The question is at which biaxial strain in the (0001) plane the maximum zone-centre phonon frequency without LO shift of SiGe (P-3m1) comes to 470.6 cm⁻¹, within 3.0 cm⁻¹. It was answered by calculations with PET-OMAD-S using UPET. The settings available for the runs are limited to 0, +1.5, +3 and +4.5 %.

The search was begun at 0 %, where 477.5 cm⁻¹ was obtained. With the first run placed at the end of the range and its value found to be too high, the settings on one side were excluded. The calculation at +3 % followed and gave 444.1 cm⁻¹. As the target is bracketed by 0 % and +3 %, the next calculation was carried out at +1.5 %, which gave 461.0 cm⁻¹. The search ended without a suitable setting. The target of 470.6 cm⁻¹ lies between the results for the neighbouring settings 0 % and +1.5 %, but neither is within the tolerance. The closer of the two is 0 %, with 477.5 cm⁻¹, and a straight line between the two results reaches the target at about +0.6 %.